For FeC5O5 (C2/c), I searched for the pressure that gives a lattice parameter a of 11.0064 Å within 0.0500 Å, using HSE06+D3 in VASP. Only 0, 2, 4 and 6 GPa can be run, and nothing in between.

I began at 0 GPa and got 11.7209 Å.
Current result: too high. Pressure usually shortens the lattice parameters, so the correction points one way, and 2 GPa is the next run. It gives 11.2341 Å.
Right direction, too short. Going further, to 4 GPa, gives 10.9857 Å.
This meets the target within the tolerance. Total: three runs.